Calculations with PBEsol in VASP 6.6.1 are performed on one candidate at a time to find which of 13 crystals that contain tungsten has a mean nearest-neighbour distance of 2.5175 Å, within 0.0200 Å. The table below lists the known mean atomic mass of each candidate.

```
candidate          mean atomic mass (u)
WMoO5 (I4mm)                         51
TaWMo2As6 (Cm)                      101
LiLaW2Se8 (I-4)                      95
CoWSi (Pnma)                         90
Ta2W2Si3Ge (Pmm2)                   111
W2Si3Ge (P2/m)                       87
NbW3 (R-3m)                         161
Ti2NbW3N6 (P3m1)                     69
Ti2NiWSi4 (Pm)                       56
ZrV2W3Si3 (Amm2)                     92
TiWN2 (P-6m2)                        65
TaW2 (Fmmm)                         183
Sr2FeWO6 (Fm-3m)                     51
```

For crystals that contain tungsten, it is known from earlier results that the mean nearest-neighbour distance is mostly larger where the mean atomic mass is higher. This relation served as a guide in the search.

1. Calculation of WMoO5 as the first candidate yields 1.8695 Å.
2. This result is too low, so a crystal with a higher mean atomic mass is taken next: NbW3, with a mean atomic mass of 161 u. It gives 2.7629 Å.
3. This result is too high, so a crystal with a lower mean atomic mass is taken next: TaWMo2As6, with a mean atomic mass of 101 u. It gives 2.5264 Å.

This crystal meets the target within the tolerance and is thus the one being looked for.